This section looks for a maximum zone-centre phonon frequency without LO shift of 604 cm⁻¹, within 20 cm⁻¹, among 8 crystals of space group P2/m. We compute the maximum zone-centre phonon frequency without LO shift of each candidate separately, with PET-MAD-S 1.6 in UPET. The mean atomic mass of each candidate is already known. The table lists it.

\begin{tabular}{lr}
\hline
candidate & mean atomic mass (u) \\
\hline
ZrTi2MoC4 & 41.37 \\
Y2ScInN4 & 49.20 \\
MgNbMo2 & 77.28 \\
Y2ScBN4 & 36.20 \\
Ti3WO8 & 37.95 \\
Y2ScAlN4 & 38.22 \\
Na2LiSb3S6 & 50.88 \\
HfTi2NbN4 & 52.89 \\
\hline
\end{tabular}

Earlier work on crystals of space group P2/m shows a trend. A higher mean atomic mass mostly comes with a lower maximum zone-centre phonon frequency without LO shift. The next candidate is chosen with this in mind. The search begins with MgNbMo2, which gives a maximum zone-centre phonon frequency without LO shift of 342 cm⁻¹. Since the result is too low, HfTi2NbN4 comes next. Its mean atomic mass of 52.89 u is lower. The calculation gives 565 cm⁻¹. A straight line through the last two results puts the target at a mean atomic mass of about 48.62 u. Of the crystals left, Y2ScInN4 comes nearest, with 49.20 u. It gives 577 cm⁻¹. By a straight line through the last two results, the target needs a mean atomic mass of about 40.90 u. We pick ZrTi2MoC4, whose mean atomic mass of 41.37 u is closest. It gives 727 cm⁻¹. The search ended without a match. The results so far and the search rule place the wanted crystal at a mean atomic mass between 41.37 u and 49.20 u. No untried candidate falls in that range. The closest result was that of Y2ScInN4, at 577 cm⁻¹.